Search among crystals of two elements for a target minimum direct gap

Among 12 crystals of two elements, we looked for a minimum direct gap of 2.76 eV to within 0.10 eV, calculating one candidate at a time with PBEsol in FLEUR. The crystal structures had been relaxed with rev-vdW-DF2 before these calculations. For each candidate, the mean atomic mass was known beforehand:

```
candidate  structure  mean atomic mass (u)
GeS             Pnma                  52.3
P2S3            Pnma                  31.6
GeI2       CdI2 type                 108.8
MoS2        P6_3/mmc                  53.4
WSe2             R3m                 113.9
MoTe2       P6_3/mmc                 117.0
SiC              R3m                  20.0
BP          wurtzite                  20.9
WS2         P6_3/mmc                  82.7
BN          P6_3/mmc                  12.4
WSe2        P6_3/mmc                 113.9
BN         rock salt                  12.4
```

The choice followed earlier results for crystals of two elements, in which a higher mean atomic mass was mostly accompanied by a smaller minimum direct gap. The first candidate was GeS, and its minimum direct gap came out as 1.07 eV. The result fell short of the target, so we went to BN (P6_3/mmc), whose mean atomic mass of 12.4 u is lower. It gave 3.47 eV. A linear estimate gave about 24.2 u for the mean atomic mass. The closest candidate left was BP, with 20.9 u, and it came out at 2.69 eV. So this was the crystal in question, found after three runs.